For AlGaSbAs (R3m), we look for the strain along [0001] under uniaxial stress at which the uniaxial stress equals -1.124 GPa within a tolerance of 0.200 GPa. The answer is found by running PET-OMat-S calculations in UPET 0.3.1 at several settings. Calculations in this data set can be run only at -2, -1, +1 and +2 %, and no intermediate settings are available.

Starting at -2 %, the value obtained is -2.040 GPa.
The value so far was too low, and since more stretching needs more tensile stress, the search moved to +1 %, which gave 1.007 GPa.
Drawing a straight line through the two most recent results puts the target at about -1.1 %. The closest setting that can be used is -1 %, which gives -0.998 GPa.
The result falls within the tolerance around the target -1.124 GPa, which ended the search after three runs.